Finding a crystal with the required volume per atom among crystals of space group P-3m1

The volume per atom is to be 11.0 Å³, within 0.7 Å³, for one of 10 crystals of space group P-3m1. Candidates are calculated singly with PBE, using VASP.

The table gives the known mean atomic mass of each candidate.

| candidate | mean atomic mass (u) |
|---|---|
| NbWS4 | 67.50 |
| Sr2Cl3 | 56.32 |
| Cd4Se | 105.72 |
| GeSn2N2 | 67.61 |
| In3Se | 105.86 |
| Ca3Sn3N2 | 63.05 |
| Lu2SiF2 | 83.20 |
| BeCd3S4 | 59.31 |
| Si3C2 | 21.66 |
| Li3H8 | 2.63 |

We are guided by earlier results for crystals of space group P-3m1: where the mean atomic mass is higher, the volume per atom is mostly larger as well.

First, Ca3Sn3N2: 22.5 Å³. The value is too high. Moving to a lower mean atomic mass, Li3H8 (2.63 u) gives 8.0 Å³. Linearly, the target corresponds to a mean atomic mass of about 15.13 u. Among the remaining crystals, Si3C2, with 21.66 u, is nearest. It gives 11.2 Å³. We have found the crystal matching 11.0 Å³, after three runs.